The question for this entry: which of 11 crystals of two elements has a density of 8.0 g/cm³, within 0.2 g/cm³? We calculate the density with PBE+rVV10 in VASP, one candidate at a time. The table below lists the mean atomic mass of each candidate, which is already known.

```
candidate,structure,mean atomic mass (u)
GaN,wurtzite,41.87
TaS2,P6_3/mmc,81.69
CdS,wurtzite,72.23
PbSe,rock salt,143.09
MoTe2,P6_3/mmc,117.05
TiSi2,Fddd,34.68
ZnS,wurtzite,48.72
Mg3Sb2,P-3m1,63.29
CdO,rock salt,64.20
MoSe2,P6_3/mmc,84.63
BN,R3m,12.41
```

Among crystals of two elements, a higher mean atomic mass mostly goes with a higher density, according to earlier results. This tells us where to look first.

Our first calculation is for CdS: 4.7 g/cm³.

The result is below the target. We move to a higher mean atomic mass and pick PbSe (143.09 u), which gives 8.1 g/cm³.

That is within the tolerance, so this is the crystal we were looking for.